At which biaxial strain in the (001) plane does ZnBe2F6 (C222) have a volume per atom of 15.02 Å³, to within 0.01 Å³? We address this with r2SCAN calculations in VASP 6.6.1. Calculations could be carried out at 0, +0.8, +1.6 and +2.4 % and at no other settings.

A first calculation at 0 % returns 14.85 Å³. The value obtained so far is too low. Since stretching a crystal usually gives it more volume, the search moves to +0.8 %. This run gives 14.91 Å³.

By a linear estimate, the target lies at roughly +2.27 %. The run is made at +2.4 %, the nearest available setting. It returns 15.02 Å³. This value meets the target of 15.02 Å³ within the tolerance. The search is complete.